Among 11 crystals of space group R3, a Young's modulus of 84 GPa (tolerance 5 GPa) is sought. Each candidate is calculated in turn with SevenNet-l3i5 using SevenNet. Previously calculated volume per atom for each candidate:

| candidate | volume per atom (Å³) |
|---|---|
| Sc2RuBiO6 | 12.83 |
| FeCo6RuSi8 | 11.23 |
| Co3NiSi3Ge | 11.39 |
| Fe2RuBiO6 | 12.29 |
| Co3PtSi4 | 11.80 |
| ZrZn2GeO6 | 11.06 |
| LaLuAl2O6 | 10.78 |
| CdSbO3 | 14.14 |
| GaIn2BiO6 | 13.32 |
| Mg6Se5S | 26.30 |
| Ti3AlO6 | 10.12 |

Among crystals of space group R3, a larger volume per atom mostly goes with a lower Young's modulus, according to earlier results. The search uses this. The first candidate is Fe2RuBiO6, with a calculated Young's modulus of 108 GPa. Since the value is above the target, a candidate with a larger volume per atom follows: CdSbO3, at 14.14 Å³. Result: 83 GPa. The target value 84 GPa is met by this crystal, and the search stops.